Which share of Li replaced by K gives LiF (rock salt) the longitudinal speed of sound we want

The task is to find the share of Li replaced by K at which LiF (rock salt) has a longitudinal speed of sound of 5.56 km/s, within 0.10 km/s. I use PBEsol calculations in Quantum ESPRESSO for it. I can run the calculations at 0, 25, 50, 75 and 100 % and at no other settings.

Starting at 0 %, I get a value of 7.30 km/s.
The first run was made at an extreme of the available settings, and the value obtained was too high. Only the settings on one side therefore remain, and 50 % is taken next. It gives 5.61 km/s.
That result is close enough to 5.56 km/s, and the search ends after two runs.